Among 13 crystals of two elements, I searched for one with a band gap of 1.1 eV, to within 0.2 eV, calculating candidates one by one with PBE+D3(BJ) in GPAW. The crystal structures were relaxed beforehand with r2SCAN, not with the method used here.

The mean atomic mass is already known for every candidate and is listed below.

```
candidate    structure  mean atomic mass (u)
GeO2              Pbcn                    35
CdTe       zinc blende                   120
MgTe          wurtzite                    76
Sn3Sb4          P6_3/m                   120
CaPb2         P6_3/mmc                   151
LiIn             Fd-3m                    61
LiIn              R-3m                    61
Bi2O3            P-3m1                    93
HgTe            P3_221                   164
SnO2            P3_121                    50
BeO           P4_2/mnm                    13
KCl          rock salt                    37
Bi2O3           P2_1/c                    93
```

The choice is guided by earlier results for crystals of two elements, where a higher mean atomic mass has mostly come with a smaller band gap. The first run, on HgTe, gives 0.7 eV. To bring the value up I go to a lower mean atomic mass: CdTe at 120 u gives 0.7 eV. Too low, so I move to a lower mean atomic mass and pick Bi2O3 (P-3m1) (93 u). The result is 1.1 eV. I stopped here, since this crystal fits the target of 1.1 eV.